Finding the strain along [110] under uniaxial stress that gives Sc2InN3 (I4/mmm) a target band gap

The task is to find the strain along [110] under uniaxial stress that gives Sc2InN3 (I4/mmm) a band gap of 1.940 eV, to within 0.004 eV. The runs use GLLB-SC in GPAW. A relaxation with r2SCAN preceded these calculations and fixed the structures. Calculations are available only at the following settings: -0.75, 0, +0.75 and +1.5 %.

At 0 %, the result is 1.963 eV.

The result exceeds the target. A second run at +0.75 %, needed to find the direction, yields 1.991 eV.

The linear estimate from the last two runs is about -0.62 %. We take -0.75 %, the nearest setting available, and obtain 1.938 eV.

The result is close enough to the target of 1.940 eV, and the search stops here.